The search covers 14 crystals of three elements for a band gap of 3.56 eV, within 0.10 eV. Each candidate is run separately with LDA in GPAW. The structures were relaxed beforehand with r2SCAN, a different method.

Below, the mean atomic mass of each candidate, known in advance.

\begin{tabular}{lr}
\hline
candidate & mean atomic mass (u) \\
\hline
Nb2Ni5Pd5 (Pmmm) & 84.3 \\
Al2InP3 (I-4m2) & 43.6 \\
Ga2TeS (P4/mmm) & 74.8 \\
Zn5CdTe6 (P31m) & 100.4 \\
K2TeCl6 (P2\_1/c) & 46.5 \\
HfWO5 (I4mm) & 63.2 \\
InBiS2 (P2\_1/m) & 97.0 \\
K2TiCl6 (P2\_1/c) & 37.6 \\
Nb2Cd3Sb4 (P-43m) & 112.2 \\
Ni2AuSi (Heusler) & 85.6 \\
ZnCu2O4 (I4\_1/a) & 36.6 \\
MgMn6Ge6 (P6/mmm) & 60.7 \\
GaInP2 (R3m) & 61.6 \\
GaAl3N4 (P3m1) & 25.8 \\
\hline
\end{tabular}

Earlier results for crystals of three elements show that a higher mean atomic mass mostly goes with a smaller band gap, which guides the choice.

The first candidate, HfWO5, gives 1.42 eV.

To go up, the next choice is ZnCu2O4, whose mean atomic mass of 36.6 u is lower. It gives 0.54 eV.

ZnCu2O4 breaks the rule of thumb and moves away from the target. Since mean atomic mass is not all that counts, the search goes on. To go up, the next choice is GaAl3N4, whose mean atomic mass of 25.8 u is lower. It gives 3.50 eV.

This crystal fits the target, so the search stops here.